### Setting the band gap of Zn2As2O7 (C2/m) by biaxial strain in the (010) plane

At what biaxial strain in the (010) plane does the band gap of Zn2As2O7 (C2/m) come to 1.95 eV, to within 0.01 eV? I looked for it with PBEsol, run in VASP 6.6.1. Any run would have to use one of -2, -1, 0, +1 and +2 %.

Starting at 0 %, I got 1.88 eV.

This is too low. I needed a second point to see the direction. At −2 % I get 1.95 eV. That result meets the target within the tolerance. No further runs are needed.